We sought the strain along [001] under uniaxial stress at which the minimum direct gap of Sc4InN5 (Immm) reached 0.71 eV to within 0.01 eV, using LDA calculations in CP2K. Only the settings -1.2, 0, +1.2 and +2.4 % were accessible to the calculations.

Starting at +1.2 %, we obtained 0.62 eV. Too low, with no direction known from one run: the next run was at 0 % and gave 0.67 eV. A straight line through the last two runs reached the target at about -1.0 %. The nearest available setting was -1.2 %, which gave 0.71 eV. That result lay close enough to the target of 0.71 eV, so no further runs were made.

The runs are listed below in the order in which they were done.

```
strain (%)	minimum direct gap (eV)
1.2	0.62
0	0.67
-1.2	0.71
```